This part of the data set asks which of 11 silver-doped crystals that contain oxygen has a change in volume per atom of −3.16 %, within 0.30 %. The change in volume per atom is calculated for one candidate at a time with PBEsol in Quantum ESPRESSO 7.5. Earlier calculations give the distance to the site's neighbours for every candidate, as shown in the following table.

```
candidate  crystal structure                                                              defect  mean distance to neighbours (Å)
Mg3ZnO4                Pm-3m                                          Ag-doped, cell of 32 atoms                            2.253
MgNi4O8                 R-3m                                          Ag-doped, cell of 26 atoms                            2.137
MgCr2O4             I4_1/amd                                          Ag-doped, cell of 28 atoms                            2.133
MnCuO2                   P-1                                          Ag-doped, cell of 32 atoms                            2.031
Ba2TaBiO6                R-3                                          Ag-doped, cell of 30 atoms                            2.868
Si3SnO8                 Pmmm                                          Ag-doped, cell of 36 atoms                            2.009
GeO2                    Pbcn                                          Ag-doped, cell of 24 atoms                            2.038
MgZn2O3                P-3m1  Ag-doped, +3% biaxial strain in the (0001) plane, cell of 24 atoms                            2.278
TiMnO3                   R3c                                          Ag-doped, cell of 40 atoms                            2.381
ZnCdO2                  P3m1                                          Ag-doped, cell of 36 atoms                            2.189
RbNaH2O2                  Pm                                          Ag-doped, cell of 36 atoms                            2.161
```

Within silver-doped crystals that contain oxygen, previous results show an opposite trend between the two properties: as the distance to the site's neighbours increases, the change in volume per atom mostly decreases. The next candidate is chosen with this in mind.

1. The search starts with Ag-doped GeO2, whose change in volume per atom turns out to be 3.32 %.
2. The last result is too high, so a crystal with a larger distance to the site's neighbours is next: Ag-doped TiMnO3, whose distance to the site's neighbours is 2.381 Å. It gives 0.78 %.
3. Too high, so the next choice is Ag-doped Ba2TaBiO6, whose distance to the site's neighbours is larger (2.868 Å). The result is −3.20 %.

This is the crystal that was looked for, found after three runs.